Which of 12 crystals that contain antimony reaches a mean nearest-neighbour distance of 2.659 Å, within 0.010 Å, is settled by calculation. With PBE+D4 in CP2K 2026.2, the candidates are treated one at a time.

Before any calculation, we have the mean atomic mass of each candidate, as listed below.

| candidate | mean atomic mass (u) |
|---|---|
| Al2SbAs (R3m) | 62.66 |
| AlGa2Sb3 (P3m1) | 88.62 |
| AlGa3In2Sb6 (P31m) | 99.70 |
| BiSbSe3 (R3m) | 113.53 |
| Cu2BiSbS4 (P2_1/m) | 73.26 |
| Al4GaSb5 (Imm2) | 78.65 |
| Al2SbAs (P-4m2) | 62.66 |
| Ga2SbAs (P-4m2) | 84.03 |
| BiSb3TeSe2S3 (Cm) | 95.60 |
| Ga5In2Sb5N2 (Cm) | 86.79 |
| K3SbS4 (I-43m) | 45.91 |
| Sb2S3 (C2/m) | 67.94 |

Within crystals that contain antimony, earlier results show a higher mean atomic mass mostly paired with a larger mean nearest-neighbour distance, and this is what guides the choice here. Starting with Ga5In2Sb5N2, we find a mean nearest-neighbour distance of 2.432 Å. The result lies below the target. We therefore turn to a crystal with a higher mean atomic mass, namely BiSbSe3 (113.53 u), and obtain 2.878 Å. A linear estimate from the last two results places the target near a mean atomic mass of 100.40 u. The closest candidate left is AlGa3In2Sb6, with 99.70 u. It yields 2.688 Å. By a linear estimate the target should lie at a mean atomic mass of about 97.59 u. No remaining candidate is closer than BiSb3TeSe2S3, at 95.60 u, and its result is 2.793 Å. Contrary to the rule of thumb, BiSb3TeSe2S3 lies further from the target. Evidently the mean atomic mass is not the whole story, and we continue. To bring the value down, we move to a lower mean atomic mass and take AlGa2Sb3, at 88.62 u. The calculation gives 2.659 Å. Since the result is within the tolerance, the search has found its crystal.